### Search for a target bulk modulus in a set of crystals that contain zinc

This brief records a search among 9 crystals that contain zinc for a bulk modulus of 40 GPa (tolerance 1 GPa). Each candidate is calculated in turn with SIESTA at the PBEsol+D3 level. Earlier calculations provide the formation energy for every candidate, as given in the following table.

| candidate | formation energy (eV/atom) |
|---|---|
| MgZnSe2 (P3m1) | -0.8830 |
| ZnCd3SeS3 (R3m) | -0.7178 |
| ZnSnSe2 (R3m) | -0.3443 |
| Zn3Te2S (I-4m2) | -0.4028 |
| MgZnSe2 (R3m) | -0.8830 |
| Zn2TeSe (P3m1) | -0.3386 |
| Zn4TeS3 (P3m1) | -0.7088 |
| LiZnAs (half-Heusler) | -0.4763 |
| ZnO (rock salt) | -1.5541 |

The selection is guided by a trend seen in earlier results for crystals that contain zinc: those with a higher formation energy tend to have a lower bulk modulus.

The first result, for LiZnAs, is 62 GPa. The value lies above the target. Moving to a higher formation energy, the next choice is ZnSnSe2 (formation energy: -0.3443 eV/atom), with the result 39 GPa. With this result inside the tolerance, the crystal is identified and the search stops.